Using PET-MAD-S 1.6 in UPET, we searched for the biaxial strain in the (0001) plane at which the c-axis lattice thermal conductivity at 300 K of MgMoN2 (P6_3/mmc) came to 25.3 W/(m K), within 0.5 W/(m K). Runs were possible only at the settings -2, -1, 0, +1 and +2 %, so the calculations were limited to these values.

The first setting tried was 0 %, and the result was 26.9 W/(m K).

The value was above the target. Since one run could not show the direction, a second run was made at −1 %, which gave 29.9 W/(m K).

A straight line through the last two runs reached the target at about +0.5 %. The nearest available setting was +1 %, which gave 25.5 W/(m K).

This was within the tolerance of the target, so the search ended.